I wanted to know at which share of Hg replaced by Cd the mean nearest-neighbour distance of HgSe (zinc blende) would come to 2.7010 Å, within 0.0010 Å. This was worked out with PET-OMat-S calculations in UPET. Runs were possible only at the settings 0, 25, 50, 75 and 100 %, so the calculations were limited to these values.

The first setting tried was 50 %, and the result was 2.6965 Å. The value was below the target. Since one run could not show the direction, a second run was made at 75 %, which gave 2.6919 Å.

A linear estimate based on the last two runs gave about 26 %. The run at the nearest available setting, 25 %, gave 2.7010 Å. At 25 % the value was 2.7010 Å, which met the target. The search took three runs.

Every calculation mentioned so far is shown in the table below, listed in the order in which it was run.

```
share replaced (%)	mean nearest-neighbour distance (Å)
50	2.6965
75	2.6919
25	2.7010
```